At which strain along [010] under uniaxial stress does the density of TiTa3Si8 (C222) come to 8.02 g/cm³, to within 0.01 g/cm³? Calculations with PBEsol in VASP are used to find out. Runs are limited to -2.4, -1.2, 0, +1.2 and +2.4 %.

The search starts at 0 %, with a result of 7.95 g/cm³.

Given that the present value is too low and that stretching a crystal usually lowers its density, the appropriate next setting is −1.2 %. It gives 7.98 g/cm³.

A linear estimate from the last two points puts the target near −2.8 %. The run at −2.4 %, the closest available setting, gives 8.02 g/cm³.

This meets the target of 8.02 g/cm³ within the tolerance, and the search stops here.